Using the unnamed code at the PBE level, I search for the strain along [100] under uniaxial stress that brings the uniaxial stress of NbWMo2 (Cmm2) to 8.904 GPa, with a tolerance of 1.000 GPa. Calculations were feasible at -3, -1.5, +1.5 and +3 % and at no other setting.

The initial run at −3 % gives a value of −11.906 GPa. At this point my result was too low. It is known that more stretching needs more tensile stress, so the next setting I chose was +1.5 %, and it yielded 5.154 GPa. From a linear estimate based on the last two runs, I expect the target near +2.5 %. I run the closest available setting, +3 %, and obtain 9.583 GPa. The result agrees with 8.904 GPa within the tolerance, which concluded the search. In total I made three runs.